The aim is to find the share of Sn replaced by Ge that brings the mean nearest-neighbour distance of ZnCdSn2O6 (R3) to 1.96 Å, to within 0.01 Å. Each run is a calculation with PBE in CP2K 2026.2. Calculations are available only at 0, 25, 50 and 100 %.

The search begins at 0 %, which gives 2.09 Å. At the first setting, which lies at the edge of the range, the value was too high. The search continues on the only side left, with 25 %, and the result is 2.04 Å. A straight line through the last two runs reaches the target at about 65 %. The nearest available setting is 50 %, which gives 2.01 Å. On a straight line through the last two runs, the target falls at roughly 92 %. The next run is therefore at 100 %, which gives 1.96 Å. This meets the target of 1.96 Å within the tolerance, which ends the search.

The table below lists all of these runs in the order in which they were made.

| share replaced (%) | mean nearest-neighbour distance (Å) |
|---|---|
| 0 | 2.09 |
| 25 | 2.04 |
| 50 | 2.01 |
| 100 | 1.96 |